This section searches for the share of Se replaced by Te that gives As2Se3 (single layer) a mean nearest-neighbour distance of 2.3978 Å, within 0.0100 Å, using PET-OMAD-S in UPET 0.3.1. In this workflow the setting can take the values 0, 16.7, 50 and 100 % and nothing in between.

A first run at 50 % yields 2.4848 Å.
This is above the target, and one run does not show which way to go, so a second run is made at 100 %. It gives 2.6156 Å.
The linear estimate from the last two runs is about 17 %, so the next run is at 16.7 %, the nearest available setting. It gives 2.4335 Å.
Drawing a straight line through the last two results, we expect the target near 0 %. We run the closest available setting, 0 %, and get 2.4042 Å.
The result is within the tolerance, which ends the search.

The following table gives each run from the steps above, in the order in which they were made.

| share replaced (%) | mean nearest-neighbour distance (Å) |
|---|---|
| 50 | 2.4848 |
| 100 | 2.6156 |
| 16.7 | 2.4335 |
| 0 | 2.4042 |